At which pressure does the volume per atom of VWAs2Cl2 (P-6m2) come to 16.1 Å³, within 0.1 Å³? This is answered with PBE+D3(BJ) in VASP. Runs are available only at 0, 2, 4 and 6 GPa.

The search starts at 0 GPa. This gives 17.4 Å³. So far the value is too high. It is known that pressure lowers the volume per atom. The search therefore moves to 2 GPa, which gives 16.8 Å³.

A straight line through the last two runs reaches the target at about 4.3 GPa. The nearest setting available is 4 GPa. It gives 16.4 Å³. A straight line through the last two points crosses the target at about 5.5 GPa. The run at 6 GPa, the nearest setting, gives 16.1 Å³. The result is close enough to the target. The search took four runs.